For MgAgSb (half-Heusler), the lattice parameter a should come to 6.4656 Å, within 0.0009 Å. Calculations with PET-OMAD-S in UPET 0.3.1 determine the share of Ag replaced by Au needed. Calculations are available only at the following settings: 0, 25, 50, 75 and 100 %.

We start at 0 % and obtain 6.4695 Å. Starting at an extreme setting gave a value above the target. The remaining candidates therefore all lie on one side, and 25 % is tried next. The result is 6.4683 Å.

The linear estimate from the last two runs is about 81 %. We take 75 %, the nearest setting available, and obtain 6.4599 Å. From the last two runs, a linear estimate gives about 41 %. The closest available setting, 50 %, yields 6.4652 Å. This meets the target: at 50 % the value is 6.4652 Å, after four runs.